### Reaching a target maximum atomic spin moment in Co2Cu3 (R-3m) by varying the biaxial strain in the (0001) plane

This study searches for the biaxial strain in the (0001) plane that brings the maximum atomic spin moment of Co2Cu3 (R-3m) to 1.518 μB, to within 0.006 μB, using PBEsol calculations in VASP. Runs can be performed at -3, -1.5, 0, +1.5 and +3 %, and at no settings in between.

The first run, at 0 %, gives 1.531 μB. The result exceeds the target, and one run is not enough to tell which way to go. At -3 %, the second run yields 1.466 μB.

As the target lies between the results for -3 % and 0 %, we choose -1.5 %, in between, and obtain 1.500 μB. Both neighbouring settings, -1.5 % and 0 %, miss the tolerance, although the target of 1.518 μB lies between their results. The search therefore reports 0 % as the closest, with 1.531 μB. Interpolating linearly between the two results gives an estimate of about -0.6 %.